# Searching among films with (010) faces for a crystal with a target density of states near the Fermi level

The density of states near the Fermi level is to be calculated with r2SCAN in VASP, one crystal at a time, until one of 15 films with (010) faces is found with a value of 0.470 states/eV per atom, within 0.020 states/eV per atom.

For each candidate, the table lists the mean nearest-neighbour distance obtained in earlier calculations.

\begin{tabular}{lrrr}
\hline
candidate & crystal structure & film & mean nearest-neighbour distance (Å) \\
\hline
TiPdSi2(010) & P2\_1/m & 3.5 Å & 2.4369 \\
ZrTiSi4(010) & P-1 & 10.0 Å & 2.4734 \\
ZrHfN2(010) & C2/m & 4.7 Å & 2.1017 \\
Mo2Si3Ge(010) & Amm2 & 6.8 Å & 2.5550 \\
Ta5NbC3N3(010) & Amm2 & 9.1 Å & 2.0524 \\
W2MoSi4Ge2(010) & C2/m & 6.9 Å & 2.5373 \\
Ti2CN(010) & Cmmm & 10.6 Å & 2.0723 \\
Ta2WMo2(010) & Fmmm & 6.9 Å & 2.7214 \\
Pd2SiGe(010) & Pmc2\_1 & 6.2 Å & 2.4331 \\
Zr2HfN3(010) & Immm & 6.8 Å & 2.2116 \\
CoPtSiGe(010) & Pmc2\_1 & 12.1 Å & 2.3014 \\
AgW3(010) & Immm & 8.8 Å & 2.6610 \\
HfNb2MoC4(010) & C2/m & 6.3 Å & 2.0845 \\
NbAl6W(010) & C2/m & 5.8 Å & 2.6424 \\
ReW3(010) & Immm & 8.9 Å & 2.6669 \\
\hline
\end{tabular}

Among films with (010) faces, a larger mean nearest-neighbour distance has mostly gone together with a higher density of states near the Fermi level in earlier results. The search uses this as a guide. Pd2SiGe(010) is calculated first, and its density of states near the Fermi level is 0.432 states/eV per atom. The result lies below the target, which points to a larger mean nearest-neighbour distance. The next candidate is ZrTiSi4(010), with 2.4734 Å, and it gives 0.475 states/eV per atom. The result matches the target of 0.470 states/eV per atom within the tolerance, and this crystal is the one sought. The search ends after two runs.